What biaxial strain in the (001) plane gives Ba2TiSnO6 (P4/mmm) the mean nearest-neighbour distance we want?

The question here is which biaxial strain in the (001) plane brings the mean nearest-neighbour distance of Ba2TiSnO6 (P4/mmm) to 2.178 Å, within 0.001 Å. We answer it with rigid-ion Morse calculations in LAMMPS. Runs are possible at -1.5, -0.75, 0, +0.75 and +1.5 %, and at no other settings.

The search opens at 0 %, with a result of 2.173 Å. With the current value too low, we can use a simple physical fact. Stretching a crystal usually moves its atoms apart. Following this, the search moves to +0.75 % and obtains 2.180 Å. No setting hits the target. The target of 2.178 Å lies between the results for 0 % and +0.75 %, two neighbouring settings, yet neither comes within the tolerance. The closest is +0.75 %, at 2.180 Å. A straight line between the two results would reach the target at about +0.54 %.